### Matching a required Fermi velocity within crystals that contain silver

Which of 12 crystals that contain silver has a Fermi velocity of 13.57 ×10⁵ m/s within 0.40 ×10⁵ m/s? Candidates are calculated one at a time with optB88-vdW in VASP. Structural relaxation was done separately, with PBEsol, prior to these calculations.

For guidance, the already known mean atomic mass of the candidates is tabulated below.

```
candidate         mean atomic mass (u)
MgZnAgSb (F-43m)                    80
CoAg (P3m1)                         83
Zn2AgAu (P4/mmm)                   109
MgZnAgPb (F-43m)                   101
In3Ag (I4/mmm)                     113
Mg2AgAu (P4/mmm)                    88
MgZnAgSi (F-43m)                    56
MgZnAgGe (F-43m)                    68
NbAg (P4/mmm)                      100
Cd2AgAu (Pmm2)                     132
MgZnAgSn (F-43m)                    79
CoAg (WC type)                      83
```

For crystals that contain silver, earlier results show that those with a higher mean atomic mass mostly have a higher Fermi velocity. The next candidate is chosen on this basis. Starting with NbAg, the calculated Fermi velocity is 5.47 ×10⁵ m/s. The result is below the target, so the next candidate has a higher mean atomic mass: Cd2AgAu, at 132 u. It gives 13.54 ×10⁵ m/s. This crystal meets the target of 13.57 ×10⁵ m/s within tolerance. The search ends after two runs.